Finding the share of Se replaced by S that gives BaSe2 (C2/c) a target mean nearest-neighbour distance

Calculations with LDA, done in the unnamed code, are used to find the share of Se replaced by S at which the mean nearest-neighbour distance of BaSe2 (C2/c) comes to 2.696 Å, within a tolerance of 0.010 Å. For reference, the available settings are 0, 25, 62.5, 87.5 and 100 %, and no others.

The first run, at 25 %, gives 2.621 Å.

That lies too low. To see how the value responds, a second run follows at 87.5 %, giving 2.460 Å.

The target lies the other way. A run at 0 % gives 2.692 Å.

That is close enough to the target of 2.696 Å, and the search stops here.